Finding the biaxial strain in the (11-20) plane that gives LiAlO2 (R-3m) a chosen minimum direct gap

The aim is to find the biaxial strain in the (11-20) plane at which LiAlO2 (R-3m) has a minimum direct gap of 8.59 eV, within 0.02 eV. Each run is an HSE06@PBE calculation in GPAW 26.7.0. The structures were relaxed with a different method, LDA, before these calculations. Only -0.5, 0, +0.5 and +1 % are possible as settings for the runs.

Starting at 0 %, the calculation gives 8.83 eV. The result is too high, but a single run does not show the direction. The next run, at +1 %, gives 8.60 eV. This is within the tolerance, and the search ends after two runs.